We seek, among 10 crystals of four elements, a crystal with a volume per atom of 26.519 Å³. A deviation of 0.600 Å³ is accepted. Each candidate is calculated separately with PBEsol, using Quantum ESPRESSO. For every candidate, the mean atomic mass is already known. The table lists it.

```
candidate     structure  mean atomic mass (u)
Zr2HfCN2         I4/mmm                    67
HfTiSi2Ge2         F222                    71
Al2InSbAs2         Imm2                    73
HfMoCN              R3m                    75
TaVBi2O8           P2/c                    65
LiFeAsO4           Pnma                    29
ScAlMgO4            R3m                    23
Ge2BiSb3Se8        C222                    97
ScIn2Cu3O6         C2/m                    47
Al3Ga3Sb4As2       Pmm2                    77
```

The choice is guided by a trend. For crystals of four elements, those with a higher mean atomic mass mostly show a larger volume per atom.

1. First, LiFeAsO4 is calculated. Its volume per atom is 11.034 Å³.
2. The result lies below the target. We therefore turn to a crystal with a higher mean atomic mass: Al3Ga3Sb4As2, at 77 u. Its value is 26.761 Å³.

The search is complete after two runs. This is the crystal sought.